## Finding the biaxial strain in its plane at which GeBi2Te4 (single layer) reaches a target band gap

In this protocol the biaxial strain in its plane is varied until the band gap of GeBi2Te4 (single layer), calculated with HSE06@PBE in GPAW, matches 1.298 eV within 0.010 eV. The crystal structures were taken from an earlier relaxation with PBEsol. Only the settings 0, +1, +2 and +3 % are admissible in the runs, which means that the search proceeds over these values alone.

At +3 %, the starting point of the search, the result is 1.125 eV. With the first run placed at the outermost setting and its result below the target, every remaining candidate lies on one side. The next step is +2 %, and it gives 1.208 eV. From a straight line through the last two points, the target should lie at about +0.9 %. The closest setting that can be used is +1 %, which yields 1.298 eV. Since this falls inside the tolerance, the search ends, after three runs in total.

The complete sequence of runs, from the first to the last, is given in the following table.

```
strain (%)  band gap (eV)
3                   1.125
2                   1.208
1                   1.298
```